The search runs over 11 crystals of four elements. The target band gap is 1.322 eV, within 0.200 eV. One candidate at a time gets an MS-PBEl calculation in VASP. The structures were relaxed beforehand. That was done with HSE06. The mean atomic mass is available for all candidates. Here are the values:

\begin{tabular}{lrr}
\hline
candidate & structure & mean atomic mass (u) \\
\hline
Zn4BeTe2Se3 & Imm2 & 76 \\
La2InFeO6 & R-3 & 54 \\
La2TiInO6 & R-3 & 54 \\
La2AlInO6 & R-3 & 52 \\
CdHgC2N4 & P-3m1 & 49 \\
CdAg2SiTe4 & I-42m & 108 \\
CuAg5As2S8 & C2 & 63 \\
La2ScInO6 & P2\_1/c & 53 \\
La2ScInO6 & R-3 & 53 \\
AlGaInSb3 & Cm & 96 \\
BaSrNi2O4 & Amm2 & 51 \\
\hline
\end{tabular}

Here is a rule of thumb for crystals of four elements. When the mean atomic mass is higher, the band gap is mostly smaller. Earlier results support this, and we use it to choose. Take BaSrNi2O4 first. It gives 1.037 eV. That is too low. So we want a crystal whose mean atomic mass is lower. We take CdHgC2N4, with a mean atomic mass of 49 u. It gives 1.127 eV. That result falls inside the tolerance. The search ends here with this crystal, after two runs.